This search identifies, among 12 crystals that contain selenium, a crystal whose bulk modulus equals 50 GPa within 1 GPa, calculating one candidate at a time (rVV10, VASP 6.6.1). Earlier calculations give the volume per atom of each candidate:

| candidate | structure | volume per atom (Å³) |
|---|---|---|
| MgAsSe3 | R-3 | 25.64 |
| WMoSe2S2 | P3m1 | 19.96 |
| PtSe2 | CdI2 type | 21.92 |
| MoSe2 | R3m | 21.37 |
| Al2Cd2Se5 | P-3m1 | 25.60 |
| W3MoSe8 | P-6m2 | 21.51 |
| Ga4TeSe3 | P3m1 | 27.32 |
| MoTeSe | P6_3mc | 23.87 |
| Ge4TeSe2S | Pm | 25.80 |
| Mg2AsPSe6 | R3 | 25.09 |
| MgGa2Se4 | R-3m | 25.24 |
| WTeSe | P6_3mc | 23.99 |

Earlier results show that crystals that contain selenium with a larger volume per atom mostly have a lower bulk modulus. The selection follows this trend.

First, WMoSe2S2 is calculated: 55 GPa. Too high. A larger volume per atom is needed, so MoSe2 (volume per atom 21.37 Å³) is calculated, giving 50 GPa. The search stops here: this is the crystal sought.